We want the ionisation energy of GeSiC2 (R3m) at 4.98 eV, within 0.01 eV, and need the thickness of a hydrogen-capped film with (11-20) faces that gets us there. Method: PBEsol, program: Quantum ESPRESSO 7.5. The available settings are limited to 4.7, 6.3, 7.9 and 9.5 Å, and the answer must be sought among these.

The first run, at 6.3 Å, gives 4.87 eV. That is too low, and one run doesn't show which way to go, so we tried 4.7 Å next. It gives 4.98 eV. Close enough to 4.98 eV, so we're done.